## Selecting a crystal from crystals that contain oxygen by its effective hole mass

To find which of 10 crystals that contain oxygen reaches an effective hole mass of 0.93 mₑ within 0.02 mₑ, the candidates are calculated in turn with LDA+U in VASP 6.6.1. Before these calculations, the structures had been relaxed with a different method, r2SCAN. For each candidate, the band gap is already known from previous calculations and is listed below.

| candidate | band gap (eV) |
|---|---|
| SrMgO2 (Cmcm) | 3.532 |
| HfTiO4 (R-3m) | 2.153 |
| MgZn2CdO4 (R3m) | 0.672 |
| HfTiPb2O6 (P4/mmm) | 1.970 |
| MgZnO2 (R-3m) | 2.755 |
| HfGeO4 (C2/m) | 3.544 |
| Mg2TiGeO6 (C2/m) | 2.537 |
| HfSnO4 (R-3m) | 2.348 |
| HfSiO4 (R-3m) | 1.568 |
| ZrHfO4 (R-3m) | 3.338 |

Among crystals that contain oxygen, a larger band gap has mostly gone with a larger effective hole mass in earlier results. This trend guides the choice of candidates.

The first calculation is for HfGeO4. Its effective hole mass comes out as 2.24 mₑ.

Because the value is too high, the search turns to MgZn2CdO4, which has a smaller band gap (0.672 eV). The calculation gives 0.76 mₑ.

The result is below the target. The search therefore moves to a crystal with a larger band gap, HfSiO4 (1.568 eV), which gives 0.93 mₑ.

With this result inside the tolerance, the crystal is identified, and the workflow stops after three runs.